# Dependence of the strain normal to the plane of SiGe (P-3m1) on the biaxial strain in the (0001) plane and search for a target value

For SiGe (P-3m1), the biaxial strain in the (0001) plane is sought at which a strain normal to the plane of -0.38 % is obtained, with a tolerance of 0.08 %. All runs were carried out with PET-OMat-S in UPET. The settings accessible to the calculations are restricted to -2.4, -1.2, +1.2 and +2.4 %.

The search is started at +2.4 %, which yields -0.69 %. The last value was found to be too low. This points to the side of +1.2 %, because a crystal that is stretched in a plane usually gets thinner across it, and a value of -0.37 % was obtained with that setting. The target value, -0.38 %, is thus reached within the tolerance, and the search was stopped.